### Setting the density of GaCuSe2 (I-42d): a search over pressure

Calculations with PBEsol in VASP determine the pressure at which GaCuSe2 (I-42d) has a density of 5.92 g/cm³, to within 0.02 g/cm³. The available settings are limited to 0, 2, 4 and 6 GPa.

At 0 GPa the result is 5.62 g/cm³. Pressure raises the density. With the value too low, the next run uses 2 GPa and gives 5.77 g/cm³.

From a straight line through the two latest results, the target is expected near 4.0 GPa. At 4 GPa, the nearest setting available, the result is 5.91 g/cm³. The target is 5.92 g/cm³, and this result is within tolerance. The search ends after three runs.